### Selecting from films with (100) faces by ionisation energy

We look among 14 films with (100) faces for one with an ionisation energy of 5.9 eV, within 0.1 eV. The candidates are calculated one after the other with PBE, using VASP. For each candidate, the band gap is already known from previous calculations. These values are collected below.

```json
[
  {"candidate": "GaIn2SbAs2(100)", "crystal structure": "Imm2", "film": "8.8 Å", "band gap (eV)": 0.9},
  {"candidate": "NaLaTi2O6(100)", "crystal structure": "I-42m", "film": "10.9 Å", "band gap (eV)": 2.5},
  {"candidate": "Al2GaAs3(100)", "crystal structure": "–", "film": "10 Å, As at the surface", "band gap (eV)": 0.8},
  {"candidate": "Al2GaAsN2(100)", "crystal structure": "P2_1", "film": "10.3 Å", "band gap (eV)": 1.5},
  {"candidate": "AlGa4P5(100)", "crystal structure": "Imm2", "film": "3.9 Å", "band gap (eV)": 2.0},
  {"candidate": "KLaTi2O6(100)", "crystal structure": "I-42m", "film": "8.3 Å", "band gap (eV)": 2.2},
  {"candidate": "AlIn2AsP2(100)", "crystal structure": "Imm2", "film": "6.2 Å", "band gap (eV)": 0.7},
  {"candidate": "Sr2NiWO6(100)", "crystal structure": "I4/m", "film": "5.6 Å", "band gap (eV)": 0.6},
  {"candidate": "CsLiBr2(100)", "crystal structure": "P4/nmm", "film": "15.7 Å", "band gap (eV)": 4.2},
  {"candidate": "BaClF(100)", "crystal structure": "P4/nmm", "film": "8.9 Å", "band gap (eV)": 5.1},
  {"candidate": "Na3AsSe4(100)", "crystal structure": "P-42_1c", "film": "18.6 Å", "band gap (eV)": 0.7},
  {"candidate": "CdSnO3(100)", "crystal structure": "C2/m", "film": "11.6 Å", "band gap (eV)": 0.8},
  {"candidate": "LaNbSi2O8(100)", "crystal structure": "I-4m2", "film": "6.9 Å", "band gap (eV)": 2.5},
  {"candidate": "Mg6SiGe2(100)", "crystal structure": "Immm", "film": "4.5 Å", "band gap (eV)": 0.4}
]
```

Among films with (100) faces, a larger band gap has mostly gone together with a higher ionisation energy in earlier results, and this is used to choose among the candidates.

First, AlGa4P5(100) is calculated, giving 5.7 eV. That is too low, so the next candidate is a crystal with a larger band gap: KLaTi2O6(100), whose band gap is 2.2 eV. It gives 5.9 eV. This is the crystal that was sought, so the search stops after two runs.